Which of these 8 crystals that contain fluorine has a minimum direct gap of 3.50 eV, within 0.30 eV? We find out by calculating one candidate after another with HSE06@PBE in GPAW 26.7.0. All structures were first relaxed with r2SCAN. The calculations here then started from them.

Each candidate with its mean atomic mass, which we already have:

| candidate | structure | mean atomic mass (u) |
|---|---|---|
| BaCdPF | P4/nmm | 74.93 |
| NaLiMg2F6 | Amm2 | 19.25 |
| YOF | R-3m | 41.30 |
| MgGa2N2F2 | F-43m | 32.82 |
| K2AgSbF6 | Fm-3m | 42.18 |
| KNaBeF4 | P6_3 | 21.01 |
| Cs2ClF | R-3m | 80.07 |
| CsRbPdBr5F | Imm2 | 82.59 |

For crystals that contain fluorine, earlier results point one way: a higher mean atomic mass mostly comes with a smaller minimum direct gap. The choice of candidate follows this.

Starting with MgGa2N2F2, we get a minimum direct gap of 1.37 eV. Since that is too low, we pick a crystal with a lower mean atomic mass, namely NaLiMg2F6 at 19.25 u. It gives 9.43 eV. Too high, so we go to a higher mean atomic mass: KNaBeF4 (21.01 u), which gives 8.54 eV. After three runs, the search ends without a match. The rule behind the search, together with the results, puts the mean atomic mass of the wanted crystal between 21.01 u and 32.82 u, and no candidate we have not yet tried lies in that interval. The nearest result was for MgGa2N2F2, with 1.37 eV.